There are 12 candidates, all crystals of three elements. The goal is a net spin moment per atom of 1.337 μB, with a tolerance of 0.050 μB. Calculations use WC in Quantum ESPRESSO, one crystal at a time. The volume per atom of every candidate is known from earlier calculations. It is listed below.

| candidate | structure | volume per atom (Å³) |
|---|---|---|
| MnPdSb | half-Heusler | 19.3 |
| MnCuSb | half-Heusler | 17.9 |
| CrAlFe2 | Heusler | 11.0 |
| AlFe2W | Heusler | 12.2 |
| Al3Co4Ge | Pmmm | 11.4 |
| HfCoSi | half-Heusler | 15.8 |
| FeCoB2 | P2_1/m | 7.7 |
| AlFe2Mo | Heusler | 12.1 |
| Co2CuAg | P-6m2 | 12.5 |
| ZrCo2Sn | Heusler | 15.0 |
| ScFe3B2 | P6/mmm | 10.3 |
| MnNiSb | half-Heusler | 16.5 |

For crystals of three elements, volume per atom and net spin moment per atom tend to rise together. Earlier results show a larger volume per atom mostly paired with a larger net spin moment per atom. This steers the choice.

The opening candidate, Co2CuAg, yields 0.858 μB. This undershoots. The search turns to HfCoSi, whose volume per atom is larger at 15.8 Å³. The result is 0.114 μB. The result for HfCoSi moved away from the target. This goes against the rule of thumb. The volume per atom alone does not decide the outcome. Since the result is below the target, the next candidate should have a larger volume per atom. We choose MnPdSb (19.3 Å³), which gives 1.353 μB. This is the crystal that was looked for. The search took three runs.